# Which pressure puts the lattice parameter c of Si2GeO6 (C222) where I want it

Goal: a lattice parameter c of 5.74 Å for Si2GeO6 (C222), within 0.01 Å, by tuning the pressure. Calculations: rigid-ion Morse in LAMMPS. The settings open to me are 0, 2.5, 5, 7.5 and 10 GPa, and nothing else.

At 10 GPa the result is 5.67 Å. Result is too low. From physics, pressure usually shortens the lattice parameters. Next I ran 7.5 GPa, and it gave 5.68 Å. The last step went the right way but not far enough, so I went further, to 2.5 GPa. It gives 5.72 Å. The last two runs, joined by a straight line, point to about 0.0 GPa. The closest I can take is 0 GPa, which gives 5.74 Å. Close enough to 5.74 Å. Search done.